Among 12 crystals that contain phosphorus, we look for one that reaches a maximum zone-centre phonon frequency without LO shift of 1389 cm⁻¹, within 20 cm⁻¹, calculating each candidate with PET-OMat-S+D3(BJ) in UPET.

We know the mean nearest-neighbour distance of each candidate from earlier calculations, and the table shows these values.

```
candidate	mean nearest-neighbour distance (Å)
In4B3P7 (Cm)	2.156
GaIn5As5P (P3m1)	2.576
ZrPI (P3m1)	2.695
Al2GaSbP2 (P3m1)	2.404
Al3In2AsP4 (R3m)	2.397
GaIn4AsP4 (Cm)	2.486
Al4PN3 (P-6m2)	1.953
GaIn2As2P (I-4m2)	2.521
B2PN (Amm2)	1.583
Ti2InNi2P (R3m)	2.361
GaIn5P6 (P3m1)	2.499
In2B3PN4 (Imm2)	1.833
```

Among crystals that contain phosphorus, a larger mean nearest-neighbour distance mostly goes with a lower maximum zone-centre phonon frequency without LO shift, as earlier results show. The search uses this to choose its candidates.

The first candidate, In2B3PN4, gives 909 cm⁻¹.

A smaller mean nearest-neighbour distance should raise the value, so we try B2PN (1.583 Å) and find 1380 cm⁻¹.

That matches the target of 1389 cm⁻¹, and the search stops after two runs.